Screening crystals of three elements by band gap

Problem: which of 14 crystals of three elements has a band gap of 1.9 eV, within 0.1 eV? The band gap is calculated with LDA in ABINIT, one candidate at a time. The structures used here are those relaxed with PBEsol. The candidates, with their known mean atomic mass:

| candidate | mean atomic mass (u) |
|---|---|
| MgSiP2 (I-42d) | 28.6 |
| Rb3TaO8 (I-42m) | 47.1 |
| Mo2SiC (P-6m2) | 58.0 |
| NbAsP (Cm) | 66.3 |
| WSO6 (P4mm) | 39.0 |
| Cs2MnF6 (Fm-3m) | 48.3 |
| Sc2GaN3 (I4/mmm) | 33.6 |
| BaPbO3 (cubic perovskite) | 78.5 |
| SrTiO3 (cubic perovskite) | 36.7 |
| MgHgO2 (P-4m2) | 64.2 |
| TaAlO4 (I4_1md) | 45.3 |
| NaZnP (half-Heusler) | 39.8 |
| Al2GeO4 (spinel) | 27.2 |
| SiPbO4 (Cmmm) | 49.9 |

The choice is guided by earlier results for crystals of three elements: in these, a higher mean atomic mass mostly comes with a smaller band gap.

First candidate: MgHgO2, with 0.0 eV. The value is below the target. The next candidate, WSO6, has a lower mean atomic mass of 39.0 u and yields 1.3 eV. The linear estimate from the last two results is a mean atomic mass of about 27.4 u. The closest remaining candidate is Al2GeO4, at 27.2 u, which gives 1.9 eV. This is the crystal that was looked for. The search took three runs.